The aim is to find the strain along [1-100] under uniaxial stress at which Ga7Te10 (R32) has a uniaxial stress of -0.5 GPa, within 0.1 GPa. Method: r2SCAN in VASP. The available settings are -2.4, -1.2, +1.2 and +2.4 %, and no others can be run.

Starting at +1.2 % gives 0.4 GPa. The current value is too high. It is known that more stretching needs more tensile stress. This points to -2.4 %, and the run there gives -0.9 GPa. By a straight line through the last two points, the target lies at about -1.3 %. -1.2 % is the nearest setting and gives -0.4 GPa. The result lies within the tolerance, so no further run is needed.